This search looks among 9 crystals that contain calcium for one whose bulk modulus is 144.33 GPa within 6.00 GPa, calculating candidates one by one with PBE in the unnamed code.

For each candidate, the formation energy has already been calculated, and these values are collected in the following table.

| candidate | structure | formation energy (eV/atom) |
|---|---|---|
| Cs5Ca2As3 | I4/mmm | -0.5307 |
| CaBe3O4 | I-42m | -2.5013 |
| SrCa2 | C2/c | 0.0145 |
| Sr2Ca | C2/c | 0.0135 |
| SrCaSn2O6 | P4/mmm | -2.0953 |
| CaHf2PbO6 | P4/mmm | -2.8220 |
| Ca2Mg4AsN3 | Cm | -0.6829 |
| CaMgTi2P4 | P4/mmm | -0.7473 |
| SrCaGe2O6 | P4/mmm | -2.1490 |

The choice of candidates was guided by earlier results for crystals that contain calcium, in which a higher formation energy mostly came with a lower bulk modulus.

We begin with Cs5Ca2As3, which gives 17.37 GPa. The result is below the target, so CaHf2PbO6, with a lower formation energy of -2.8220 eV/atom, is calculated next and gives 161.13 GPa. From the last two results, a linear estimate suggests a formation energy of about -2.5542 eV/atom. Among the remaining crystals, CaBe3O4 (-2.5013 eV/atom) lies nearest and gives 145.61 GPa. Since this result lies within the tolerance, the crystal is the one sought, and no further candidates were needed.